Which shear strain between [1-100] and [11-20] puts the minimum direct gap of Ge2SnN4 (R3m) at 0.96 eV, allowing 0.01 eV either way? Runs with PBEsol in VASP provide the answer. The calculations could be run only at 0, +1.2, +2.4 and +3.6 %.

At +1.2 %, the first calculation yields 0.99 eV. The result lies above the target. A second run, at 0 %, is needed to find the direction. It yields 1.01 eV. The step took the value further from the target. So we try +2.4 %, on the opposite side. There the value is 0.96 eV. This meets the target closely enough, and the search ends.